Using HSE06+D3 in VASP, we looked for the pressure at which the lattice parameter b of H3SeC4 (P2_1/c) comes to 5.51 Å, allowing a deviation of 0.03 Å. Calculations are available only at 0, 2, 3 and 4 GPa, so the answer is limited to these settings.

At 0 GPa, the starting point, the result is 5.84 Å. So far the result is too high. Because pressure usually shortens the lattice parameters, the search continued with 2 GPa and obtained 5.51 Å. That is close enough to the target, 5.51 Å, and the search stops here after two runs.